The question is at which biaxial strain in the (001) plane the volume per atom of Sr2CoWO6 (Fm-3m) reaches 12.21 Å³, within 0.02 Å³. Calculations with PBEsol in VASP 6.6.1 answer it. Calculations are available only at -0.8, 0, +0.8 and +1.6 %.

Starting at 0 %, the result is 12.15 Å³. The result is too low, and because stretching a crystal usually gives it more volume, the search moves to +0.8 %, where the value is 12.25 Å³. Neither 0 % nor +0.8 %, adjacent among the available settings, gives a result within the tolerance, although the target of 12.21 Å³ lies between them. The better of the two is +0.8 %, with 12.25 Å³. A straight line through both results meets the target at roughly +0.48 %.